### A screen of niobium-doped crystals for a given change in volume per atom

The task is to find a crystal with a change in volume per atom of -0.7 %, within 0.1 %. There are 10 niobium-doped crystals to choose from. We calculate them one by one with PBEsol in Quantum ESPRESSO 7.5. The distance to the site's neighbours of every candidate is known from earlier calculations. Here they are.

```
candidate   crystal structure                      defect  mean distance to neighbours (Å)
ReWO6                  P4/mmm  Nb-doped, cell of 32 atoms                            1.953
Zr                        hcp  Nb-doped, cell of 36 atoms                            3.126
TiTaC2                   R-3m  Nb-doped, cell of 28 atoms                            2.207
TiSiO4                     P2  Nb-doped, cell of 36 atoms                            1.874
Sr3ZrTi2O9              P-3m1  Nb-doped, cell of 45 atoms                            1.972
TaMo                CsCl type  Nb-doped, cell of 32 atoms                            2.765
HfTiO4               P2_12_12  Nb-doped, cell of 24 atoms                            2.008
ZrO2                 I4_1/amd  Nb-doped, cell of 30 atoms                            2.036
WSiC2                    P3m1  Nb-doped, cell of 32 atoms                            2.094
TiMoSi4                  F222  Nb-doped, cell of 36 atoms                            2.664
```

Earlier results hold a useful hint for niobium-doped crystals. Those with a larger distance to the site's neighbours tend to have a smaller change in volume per atom. So the distance to the site's neighbours guides the search.

1. We begin with Nb-doped HfTiO4 and obtain 1.9 %.
2. This lies above the target. So we move to a larger distance to the site's neighbours. Nb-doped TaMo has 2.765 Å and gives 0.0 %.
3. A linear estimate through the two most recent results gives a distance to the site's neighbours of about 3.044 Å. Of the candidates still available, Nb-doped Zr lies nearest at 3.126 Å, and its result is -0.7 %.

The result is close enough to -0.7 %, and the search stops here.